Target: a mean nearest-neighbour distance of 2.5933 Å (tolerance 0.0020 Å) for Ti3NbSi2Ge2 (Pmmm), adjusted through the pressure. Method: PET-OMat-S, UPET 0.3.1. Calculations are available only at 0, 2.5, 5 and 7.5 GPa.

A first run was made at 0 GPa. It gives 2.6231 Å. The result is too high. The side of the next step is fixed by the fact that pressure usually brings the atoms closer together, and the run at 2.5 GPa gave 2.6122 Å. The last two results, connected by a straight line, meet the target at about 6.8 GPa. At 7.5 GPa, the closest available setting, the result is 2.5922 Å. The deviation from the target of 2.5933 Å is within the tolerance, and the search ends after three runs.